## Selection from crystals that contain thorium by Young's modulus

Which of 10 crystals that contain thorium has a Young's modulus of 68.67 GPa within 4.00 GPa? To answer this, the Young's modulus was calculated candidate by candidate using SevenNet-l3i5 in SevenNet. The candidates and their mean nearest-neighbour distances, as obtained in earlier calculations, are as follows.

<table>
<tr><th>candidate</th><th>mean nearest-neighbour distance (Å)</th></tr>
<tr><td>ThZnSe3 (Cmcm)</td><td>2.734</td></tr>
<tr><td>Th4As3PTe4 (I-42m)</td><td>3.074</td></tr>
<tr><td>ThNi2P2 (P4/nmm)</td><td>2.459</td></tr>
<tr><td>ThBiSe (P4/nmm)</td><td>3.039</td></tr>
<tr><td>ThN (rock salt)</td><td>2.588</td></tr>
<tr><td>Th4AsP3Te4 (I-42m)</td><td>3.030</td></tr>
<tr><td>ThPtSn (half-Heusler)</td><td>2.954</td></tr>
<tr><td>ThSeO (P4/nmm)</td><td>2.653</td></tr>
<tr><td>ThNiSn (half-Heusler)</td><td>2.845</td></tr>
<tr><td>ThPdSn (half-Heusler)</td><td>2.947</td></tr>
</table>

Earlier results for crystals that contain thorium show that those with a larger mean nearest-neighbour distance mostly have a lower Young's modulus. This trend guided the choice of candidates.

1. The first candidate is ThNi2P2, with a Young's modulus of 154.72 GPa.
2. The result is too high. The next candidate, ThNiSn, has a larger mean nearest-neighbour distance (2.845 Å) and gives 94.55 GPa.
3. Linear estimate: a mean nearest-neighbour distance of about 3.011 Å. Nearest remaining candidate: Th4AsP3Te4, with 3.030 Å. Result: 58.59 GPa.
4. Connecting the last two results by a straight line gives a mean nearest-neighbour distance of about 2.978 Å for the target. The next candidate, ThPtSn (2.954 Å), gives 68.45 GPa.

This crystal meets the criterion, and the search stops here.